# Crystals that contain germanium: looking for a suitable formation energy

I looked for one of 15 crystals that contain germanium with a formation energy of 0.2691 eV/atom within 0.0500 eV/atom, calculating the candidates one by one with MACE-MPA-0 in MACE. The table below gives the volume per atom for each candidate, taken from earlier calculations.

| candidate | volume per atom (Å³) |
|---|---|
| TaSiGe (P4mm) | 15.54 |
| Si11Ge (Cm) | 20.78 |
| Si7Ge3SnC5 (Cm) | 14.81 |
| Zr2GeO6 (P-3m1) | 10.74 |
| Co8Si7Ge (R3) | 10.93 |
| MgAu2GeS4 (I-42m) | 22.56 |
| Zr4Ni4Si3Ge (Pm) | 15.34 |
| Mn6GePbC2 (P4/mmm) | 12.39 |
| Si7Ge (Pm) | 20.76 |
| Si14GeSn (P-42m) | 21.48 |
| W5Si9Ge (Fmm2) | 13.67 |
| HfSi4GeP8 (I-4) | 19.15 |
| GeSb (zinc blende) | 33.58 |
| Cu2GeSnO4 (P-3m1) | 13.74 |
| Ti2SiGe3 (C2) | 15.54 |

Earlier results for crystals that contain germanium show that those with a larger volume per atom mostly have a higher formation energy, and I used that to guide the choice.

1. Si11Ge was calculated first and gave a formation energy of 0.0014 eV/atom.
2. Too low, so I moved to a crystal with a larger volume per atom, namely MgAu2GeS4 (22.56 Å³), which gave -0.3814 eV/atom.
3. MgAu2GeS4 went the wrong way, contrary to the rule of thumb, which shows that the volume per atom is not the whole story. Since the result is below the target, I picked GeSb, whose volume per atom is larger, at 33.58 Å³. It came out at 0.2556 eV/atom.

This crystal fits the target, so no further candidates needed checking.